### Search among films with (11-20) faces for a given net spin moment per atom

Target: net spin moment per atom of 1.4 μB, within 0.1 μB, among 10 films with (11-20) faces. Method PBE, program VASP, one candidate per run. Values of mean nearest-neighbour distance for the candidates are known from earlier calculations and are given in the following table.

```
candidate       crystal structure                    film  mean nearest-neighbour distance (Å)
CoRh(11-20)               WC type                   9.3 Å                                2.501
FeCo(11-20)               WC type                   6.2 Å                                2.398
PrCuO2(11-20)                R-3m                   3.7 Å                                1.905
MnTe(11-20)             NiAs type                   6.3 Å                                2.711
Ta5V2N7(11-20)                  –  10 Å, V at the surface                                2.138
CoAg(11-20)                  R-3m                   4.1 Å                                2.500
AlCoCu(11-20)                P3m1                   6.7 Å                                2.428
TiNbN2(11-20)               P-6m2                   5.9 Å                                2.051
MnZnTeO(11-20)               P3m1                   7.8 Å                                2.126
FeNiPt(11-20)                P3m1                   5.3 Å                                2.450
```

Earlier results for films with (11-20) faces show that those with a larger mean nearest-neighbour distance mostly have a larger net spin moment per atom. This trend, which holds for films with (11-20) faces, was used to guide the choice.

The first candidate is PrCuO2(11-20). Its net spin moment per atom comes out as 0.5 μB. Too low. Next is Ta5V2N7(11-20), whose mean nearest-neighbour distance is larger (2.138 Å). Result: 0.2 μB. Departure from the rule of thumb at Ta5V2N7(11-20): the result moved away from the target. More than the mean nearest-neighbour distance is involved. The search is continued. To raise the value, CoRh(11-20) is calculated (mean nearest-neighbour distance 2.501 Å, larger): 1.3 μB. This crystal is the one sought, and the search ends here.